Search across crystals of space group R3m for a given minimum direct gap

Among 12 crystals of space group R3m, we look for one whose minimum direct gap lies within 0.06 eV of 0.94 eV. The calculations use VASP at the LDA level, one candidate at a time. The geometries used here were obtained from an earlier relaxation with PBEsol. For all candidates, the mean atomic mass is available in advance:

| candidate | mean atomic mass (u) |
|---|---|
| Al2Ga3Sb5 | 87 |
| Cd5Te4Se | 115 |
| Cd4Te3Se | 114 |
| Si7Ge | 34 |
| Si11Ge3 | 38 |
| Al2CS | 25 |
| CdPb3Te2Se2 | 143 |
| Al2Ga3As5 | 64 |
| Al2Ga3P5 | 42 |
| Al3In2SbAs4 | 73 |
| SnPb3Te2Se2 | 144 |
| HfSi4C5 | 35 |

For crystals of space group R3m, earlier calculations indicate that a smaller minimum direct gap mostly accompanies a higher mean atomic mass. The candidates are ranked accordingly.

For the first candidate, Al2Ga3Sb5, the result is 0.26 eV. Since the value is too low, Si11Ge3 is tried next because of its lower mean atomic mass of 38 u. Its result is 0.94 eV. The result for Si11Ge3, 0.94 eV, lies close enough to 0.94 eV, and the search ends after two runs.